Which of 8 crystals of space group I4/mmm that contain sulfur has a minimum direct gap of 0.950 eV, within 0.040 eV? The minimum direct gap is calculated for one candidate at a time with PBEsol in the unnamed code.

From earlier calculations, the candidates have the following formation energies.

| candidate | formation energy (eV/atom) |
|---|---|
| BaCu2S2 | -1.01 |
| Sr2ZnCu2S2O2 | -1.52 |
| Pb3SeS2 | -0.55 |
| Pb3Te2S | -0.39 |
| CaCu2S2 | -0.91 |
| Zr2Pb3S7 | -0.88 |
| Hf2Pb3S7 | -0.89 |
| SrCu2S2 | -0.96 |

The choice is guided by earlier results for crystals of space group I4/mmm that contain sulfur, in which the minimum direct gap is mostly smaller where the formation energy is higher. Calculation begins with Hf2Pb3S7, whose minimum direct gap is 1.159 eV. Too high, so the search turns to a higher formation energy, choosing Zr2Pb3S7 (-0.88 eV/atom), which gives 0.977 eV. This crystal is therefore the one sought, and the search ends.